We look for the share of Ga replaced by Zn that gives Ga2Te5 (I4/m) a lattice parameter a of 7.9877 Å, to within 0.0080 Å, using r2SCAN+D4 in the unnamed plane-wave code. The setup allows runs at 0, 6.25, 12.5 and 25 % and at no other settings.

At 12.5 % the calculation returns 7.9466 Å. Too low so far, and the direction is unclear from a single run. We add a run at 25 %: 7.8802 Å.

We fit a straight line to the last two runs, which hits the target near 4.8 %. The run at 6.25 %, closest to that, gives 7.9858 Å. Done after three runs: 6.25 % yields 7.9858 Å, close enough to 7.9877 Å.